### Finding the pressure at which BaS (rock salt) reaches a target lattice parameter a

At which pressure does the lattice parameter a of BaS (rock salt) come to 6.261 Å, within 0.010 Å? This question is answered here with PBE calculations in VASP. Only the settings 0, 2, 4 and 6 GPa were available for the runs.

The search begins at 2 GPa, where the result is 6.335 Å. It is known that pressure usually shortens the lattice parameters. As the current value was too high, this pointed towards 4 GPa, and that run returned 6.258 Å. This value is sufficiently close to the target, and so no further runs were needed.